At which shear strain between [11-20] and [1-100] does the mean nearest-neighbour distance of HfTiN2 (P-6m2) reach 2.1534 Å, within 0.0008 Å? Calculations with PBEsol in CP2K 2026.2 are used to answer this question. Within this study, a crystal can be computed at 0, +0.75, +1.5 and +2.25 % only.

At 0 %, the starting point, the calculation returns 2.1702 Å.

Since the first run already used an extreme setting and its result came out too high, there was no choice about the direction of the next step. That step was +1.5 %, with a result of 2.1589 Å.

Drawing a straight line through the last two points places the target near +2.23 %. The run is made at +2.25 %, the nearest possible setting, and returns 2.1534 Å.

The result falls within the tolerance, which concludes the search.